Search among crystals that contain oxygen for a wanted mean nearest-neighbour distance

We searched 11 crystals that contain oxygen for one with a mean nearest-neighbour distance of 2.206 Å, within 0.010 Å, calculating the mean nearest-neighbour distance of each candidate in turn with vdW-DF-C09 in SIESTA. The following table lists the mean atomic mass, already known for each candidate.

```
candidate,structure,mean atomic mass (u)
Ba2RuPbO6,P4/mmm,67.9
LaNb2AlO8,Cm,40.0
LiTaO3,R3c,47.2
CdMoSnO6,P312,47.0
LiNbO3,R-3c,29.6
MgSn7O8,R3m,61.5
Sc2Ge2O5,P-3m1,35.0
La2SnPbO6,P4/mmm,70.0
YAlO3,P6_3/mmc,32.8
MoO3,Pnma,36.0
TiO2,Pbcn,26.6
```

For crystals that contain oxygen, earlier results had shown that the mean atomic mass and the mean nearest-neighbour distance mostly rose together, with a higher mean atomic mass giving a larger mean nearest-neighbour distance. We relied on this when choosing.

The first candidate was LiTaO3, whose mean nearest-neighbour distance came out at 1.945 Å.

That was too low, so a crystal with a higher mean atomic mass came next: La2SnPbO6, whose mean atomic mass was 70.0 u. It gave 2.277 Å.

From the last two results, a linear estimate pointed to a mean atomic mass of about 65.1 u. Among the remaining candidates, Ba2RuPbO6 was closest, with 67.9 u, and its result was 2.203 Å.

That result matched 2.206 Å within the tolerance, so the search stopped after three runs.